The volume per atom of PbS (rock salt) should come to 26.686 Å³, within 0.040 Å³. Calculations in VASP 6.6.1 with r2SCAN show at which strain along [001] under uniaxial stress this happens. Runs are possible only at -1.2, 0, +1.2 and +2.4 %.

At 0 %, the first result is 26.422 Å³.

The value so far is too low. Since stretching a crystal usually gives it more volume, the next run uses +1.2 %. It gives 26.668 Å³.

The value falls within the tolerance. No further run is needed.